At which biaxial strain in the (010) plane does Al2O3 (Pna2_1) reach an in-plane stress of 9.55 GPa, within 1.00 GPa? This is answered with r2SCAN calculations in VASP. Only the settings -2.4, -1.2, +1.2 and +2.4 % are available for calculation.

Run 1 is at -1.2 % and gives -5.09 GPa. The last result was too low. The relevant physical fact is that more stretching needs more tensile stress. Accordingly, +2.4 % was chosen next. This run gave 9.18 GPa. The target is met within the tolerance. The search ends with this run.